# Adjustment of biaxial strain in the (001) plane to obtain a given band gap in SiGeSn2O8 (Cmmm)

The search described here concerns the biaxial strain in the (001) plane at which the band gap of SiGeSn2O8 (Cmmm) attains 0.46 eV, allowing a deviation of 0.02 eV. It relies on calculations with PBEsol, run in GPAW with local orbitals. Prior to these calculations, the structures were relaxed with PBE. Calculations can be performed only at the following settings: 0, +1.5, +3 and +4.5 %.

The search begins at 0 %, where the result is 0.80 eV.
The search began at the edge of the range of settings, where the computed value proved too high. All remaining candidates lie on a single side, and among them +1.5 % is examined next, with a result of 0.65 eV.
Drawing a straight line through the two most recent runs gives an estimate of about +3.4 %. Of the available settings, +3 % lies nearest, and the run there gives 0.53 eV.
A straight line through the last two runs reaches the target at about +3.9 %. The nearest available setting is +4.5 %, which gives 0.45 eV.
This value lies within the tolerance, and the search concludes.